## Search among crystals that contain nitrogen for a prescribed mean nearest-neighbour distance

Which of 11 crystals that contain nitrogen has a mean nearest-neighbour distance of 2.249 Å within 0.020 Å? To answer this, the mean nearest-neighbour distance was calculated candidate by candidate using PBEsol in VASP 6.6.1.

Known values of the mean atomic mass for the candidates are as follows.

```
candidate          mean atomic mass (u)
Ga3Sb2N (P3m1)                    77.78
HfWCN (P4/mmm)                    97.09
Al3B2N5 (R3m)                     17.26
AlSbN2 (Pmc2_1)                   44.19
Al2GaInN4 (R3m)                   36.82
AlInB2N4 (Cm)                     27.43
Zr4HfN5 (Immm)                    61.34
Hf2NbC2N (P3m1)                   81.32
Al2GaBAs3N (Amm2)                 46.66
Nb5CN4 (P-6m2)                    53.26
Zn2SiGeN4 (P2_1)                  35.94
```

Among crystals that contain nitrogen, a higher mean atomic mass has mostly gone with a larger mean nearest-neighbour distance in earlier results, and the selection was made accordingly. First, Zn2SiGeN4 was calculated. The result is 1.842 Å. The value lies below the target. Ga3Sb2N, whose mean atomic mass is higher at 77.78 u, was calculated next and gives 2.306 Å. Too high. Moving to a lower mean atomic mass, the next candidate is Zr4HfN5 (61.34 u), which yields 2.260 Å. This crystal is the one sought, and the search ends after three runs.